### Matching a target band gap within crystals that contain aluminium

Task: among 10 crystals that contain aluminium, find one with a band gap of 1.876 eV, within 0.060 eV. Method: PBE+D3(BJ). Program: CP2K 2026.2. One candidate per run.

Known values of mean nearest-neighbour distance from earlier calculations are given in the table for each candidate.

\begin{tabular}{lrr}
\hline
candidate & structure & mean nearest-neighbour distance (Å) \\
\hline
Al5As3P2 & R3m & 2.400 \\
Al5Sb3As2 & I-4m2 & 2.561 \\
Al2GaInN4 & I-42m & 1.947 \\
AlIn2Te2S2 & P3m1 & 2.631 \\
AlGaIn2Sb4 & R3m & 2.725 \\
AlIn5As6 & Cm & 2.569 \\
AlB3P4 & P-6m2 & 1.980 \\
Al4As3P & P-4m2 & 2.425 \\
Al3InSb4 & Pmm2 & 2.687 \\
AlGa4In3Sb8 & Cm & 2.700 \\
\hline
\end{tabular}

The choice uses a trend seen before in crystals that contain aluminium. Crystals of this kind with a larger mean nearest-neighbour distance mostly have a smaller band gap. Al4As3P is calculated first. The band gap is 1.414 eV. This is too low. The next choice is AlB3P4, whose mean nearest-neighbour distance is smaller, at 1.980 Å. It gives 0.405 eV. AlB3P4 moved the value away from the target, against the rule of thumb. The mean nearest-neighbour distance alone does not decide the result. The search continues. As the last value lies below the target, Al2GaInN4, with a smaller mean nearest-neighbour distance of 1.947 Å, follows. It yields 1.865 eV. It matches 1.876 eV within the tolerance. The search ends with this crystal.